LiInCuS3 (Imm2): finding the pressure for a given lattice parameter a

The task is to find the pressure at which LiInCuS3 (Imm2) has a lattice parameter a of 3.5511 Å, within 0.0090 Å. The runs use PBE in VASP 6.6.1. Runs can be made only at 0, 1.5, 3, 4.5 and 6 GPa. Settings in between cannot be run.

At 0 GPa, the first run gives 3.6071 Å.

Because pressure usually shortens the lattice parameters and the current value is too high, the next setting to try is 1.5 GPa. This yields 3.5524 Å.

This lies within the tolerance. The search ends.